This section determines the biaxial strain in the (110) plane that gives ZnCu2SiTe4 (I-42m) a volume per atom of 26.14 Å³, within 0.10 Å³, from r2SCAN calculations in VASP. The available settings are limited to -3, -1.5, 0, +1.5 and +3 %.

We start at 0 % and obtain 26.59 Å³. We know that stretching a crystal usually gives it more volume. As the present value is too high, the search continues with -3 % and obtains 25.61 Å³. From a straight line through the two most recent runs, the target lies at roughly -1.4 %. At -1.5 %, the closest available setting, we find 26.08 Å³. The search therefore ends after three runs, since the result falls within the tolerance.